Target volume per atom for La2ScFeO6 (P4/mmm): search over pressure

This search targets a volume per atom of 11.81 Å³, within 0.06 Å³, for La2ScFeO6 (P4/mmm), varying the pressure. All runs use PBE in the unnamed code. Calculations are available only at the following settings: 0, 5, 10 and 20 GPa.

Starting at 0 GPa, the calculation returns 12.46 Å³.
It is known that pressure lowers the volume per atom. As the value was too high, the search moved to 5 GPa, and the result was 12.10 Å³.
A straight line through the last two runs reaches the target at about 9.0 GPa. The nearest available setting is 10 GPa, which gives 11.80 Å³.
This lies within the tolerance of the target value, and the search ends here.